## Target effective electron mass among crystals that contain magnesium

Task: find which of 12 crystals that contain magnesium has an effective electron mass of 0.51 mₑ within 0.01 mₑ, calculating the effective electron mass with r2SCAN+D4 in VASP for one candidate at a time. Before these calculations, the structures were relaxed using r2SCAN. Earlier calculations give the band gap of each candidate:

\begin{tabular}{lrr}
\hline
candidate & structure & band gap (eV) \\
\hline
Mg5ZnO6 & P-6m2 & 3.3 \\
MgCd2HgS4 & I-42m & 1.6 \\
MgSO4 & Cmcm & 6.6 \\
Mg7HgTe8 & Pm & 1.7 \\
Mg2ZnCd2O5 & Cm & 1.3 \\
Mg5Cd6HgTe6S6 & P31m & 0.9 \\
Mg3Zn2CdO6 & P3m1 & 1.4 \\
MgHg4S5 & I-4 & 0.6 \\
MgInSiN3 & Cc & 2.5 \\
Mg3Zn2CdTe6 & P3m1 & 1.6 \\
MgCd2HgTe2S2 & Cm & 0.5 \\
Mg3Zn2CdSe6 & P3m1 & 1.8 \\
\hline
\end{tabular}

Among crystals that contain magnesium, a larger band gap has mostly gone with a larger effective electron mass in earlier results, and the choice follows this.

The first run, for Mg3Zn2CdTe6, gives 0.14 mₑ. Too low, hence MgSO4, with band gap 6.6 eV, which is larger. It gives 0.51 mₑ. This is the crystal sought. The search took two runs.